**Looking among crystals of space group P6_3mc for one with a given density**

To find a crystal among 12 crystals of space group P6_3mc with a density of 6.16 g/cm³ (within 0.20 g/cm³), I calculated candidates one at a time using PBE+D3(BJ) in VASP 6.6.1. Each candidate's mean atomic mass is already available and listed here.

| candidate | mean atomic mass (u) |
|---|---|
| SnO2 | 50.2 |
| WAsBr | 112.9 |
| GePbC2 | 76.0 |
| WSeS | 98.3 |
| SiPbC2 | 64.8 |
| GaInS2 | 62.2 |
| AlS | 29.5 |
| GaS | 50.9 |
| NaCdP | 55.5 |
| CdBr2 | 90.7 |
| InS | 73.4 |
| AlGaBP3 | 33.4 |

For crystals of space group P6_3mc, earlier results suggest that a higher mean atomic mass usually comes with a higher density, so the choice follows that trend. The first candidate is SiPbC2, and its density comes out as 7.59 g/cm³. With the last result too high, SnO2 follows (mean atomic mass 50.2 u, which is lower), and it gives 6.29 g/cm³. Close enough: this is the crystal that was wanted.